At what strain along [11-20] under uniaxial stress does Bi2S3 (R-3m) reach a uniaxial stress of 1.4 GPa, within 0.1 GPa? I worked it out with PBEsol+D3(BJ) calculations in SIESTA. The only settings I can do runs at are -2, -1, +1 and +2 %.

At −1 % the first calculation gives −0.7 GPa.

The current value is too low. I went to +2 % because more stretching needs more tensile stress, and that run returned 1.4 GPa. This is close enough to 1.4 GPa, so no further runs were needed.